Search among crystals of space group P4/mmm for a specified elastic constant C33

The aim is to identify which of 14 crystals of space group P4/mmm has an elastic constant C33 of 191 GPa, within 10 GPa. The elastic constant C33 is calculated for one candidate at a time with PET-OMat-S in UPET 0.3.1. Values of volume per atom from earlier calculations are given for all candidates in the following table.

| candidate | volume per atom (Å³) |
|---|---|
| BaHfTi2O6 | 12.199 |
| Al4CuPd | 16.968 |
| FeAgPd6 | 15.266 |
| BaFe2PbO6 | 12.580 |
| NbCo6W | 11.838 |
| CoNiMo2 | 13.260 |
| Mn2Co2N | 10.661 |
| ZrAlC2 | 11.736 |
| TiTaAl2 | 16.518 |
| MnFeCo2 | 11.712 |
| MnGa2Ir | 14.093 |
| TiAl2Pt | 15.512 |
| AlInAs2 | 21.333 |
| YCd4BiO4 | 19.144 |

Earlier results for crystals of space group P4/mmm show that those with a larger volume per atom mostly have a lower elastic constant C33. This is used to guide the choice of candidates.

1. A first calculation for MnGa2Ir gave an elastic constant C33 of 139 GPa.
2. As the last result is too low, BaFe2PbO6, with a smaller volume per atom (12.580 Å³), was calculated next and gave 194 GPa.

This is within the tolerance of the target, so this crystal is the one sought, and the search was ended after two runs.